The question here is at which biaxial strain in the (100) plane the volume per atom of Zn4Cd4Te7S (Cm) reaches 31.74 Å³, within 0.06 Å³, and we answer it with PBE calculations in the unnamed plane-wave code. Keep in mind, though, that runs are possible at -2, -1, 0, +1 and +2 % and nowhere in between.

Our opening run at 0 % yields 31.39 Å³.

The value so far is too low, and since stretching a crystal usually gives it more volume, the next setting to try is +2 %, which gives 31.99 Å³.

From the last two runs, a straight line suggests about +1.2 %. So +1 % is next, being the nearest we have, and it comes out at 31.70 Å³.

That result is within the tolerance, and the search ends.

Putting it all in one place, the table shows the runs from above in the same order as they were carried out.

| strain (%) | volume per atom (Å³) |
|---|---|
| 0 | 31.39 |
| 2 | 31.99 |
| 1 | 31.70 |